Which of 12 crystals of 5 elements has a density of states near the Fermi level of 0.533 states/eV per atom, within 0.009 states/eV per atom? The candidates were calculated one at a time with LDA in VASP to answer this. The calculations start from structures that had already been relaxed with r2SCAN.

Each candidate's mean atomic mass, available before the search, appears in the table below.

\begin{tabular}{lrr}
\hline
candidate & structure & mean atomic mass (u) \\
\hline
Sr2Ti2Bi2OF2 & I4/mmm & 82.55 \\
SrZrVPbO6 & F-43m & 53.30 \\
Ba2Fe2Se2Br2O & I4/mmm & 80.01 \\
Sr2Ti2P2OF2 & I4/mmm & 42.99 \\
BaSrZrVO6 & F-43m & 46.31 \\
BaSrZrNbO6 & F-43m & 50.51 \\
SrMgZrVO6 & F-43m & 35.01 \\
Sr2Ti2Sb2OF2 & I4/mmm & 63.17 \\
Ba2Fe2H2Se2O & I4/mmm & 62.48 \\
Sr2Ti2As2OF2 & I4/mmm & 52.76 \\
Ba2Fe2Se2OF2 & I4/mmm & 66.48 \\
Ba2Fe2Se2Cl2O & I4/mmm & 70.13 \\
\hline
\end{tabular}

Since earlier results for crystals of 5 elements mostly pair a higher mean atomic mass with a higher density of states near the Fermi level, candidates were chosen with this in mind. The first candidate is Ba2Fe2Se2Br2O, whose density of states near the Fermi level comes out as 0.703 states/eV per atom. Since the result lies above the target, the next candidate has a lower mean atomic mass. It is Sr2Ti2Sb2OF2, at 63.17 u, and it gives 0.412 states/eV per atom. A linear estimate based on the last two results suggests a mean atomic mass of about 70.17 u. The nearest remaining candidate is Ba2Fe2Se2Cl2O, at 70.13 u, with a result of 0.556 states/eV per atom. From a straight line through the last two results, the target should lie at a mean atomic mass of about 69.02 u. Among the remaining crystals, Ba2Fe2Se2OF2, at 66.48 u, is closest and gives 0.536 states/eV per atom. Ba2Fe2Se2OF2 meets the target with 0.536 states/eV per atom, close to 0.533 states/eV per atom, after four runs in all.